# Tuning the volume per atom of NaCl (rock salt) by share of Cl replaced by Br

Question: at which share of Cl replaced by Br does the volume per atom of NaCl (rock salt) come to 22.0 Å³, within 0.2 Å³? I answer it with PBEsol calculations in Quantum ESPRESSO. I have no settings other than 0, 25, 50, 75 and 100 % to work with.

I begin with 50 % and get 24.2 Å³. Too high, direction unknown. I try 100 % and get 26.1 Å³. Wrong direction. I go to the other side, 0 %. It gives 22.1 Å³. That meets the target of 22.0 Å³, and I end the search.